For Si2SnC (Pmm2), we search for the pressure that brings the lattice parameter a to 3.212 Å within 0.006 Å. Each run is a PBE calculation in VASP. The choice is limited to 0, 3, 6, 9 and 12 GPa. Runs at other settings are not possible.

The search begins at 12 GPa, with a result of 3.125 Å. The result so far is too low, and pressure usually shortens the lattice parameters. On that basis the search continues with 6 GPa, which returns 3.181 Å. Drawing a straight line through the last two results, we expect the target at about 2.7 GPa. The nearest setting we can use is 3 GPa, and it gives 3.213 Å. That is close enough to the target of 3.212 Å, and the search stops after three runs.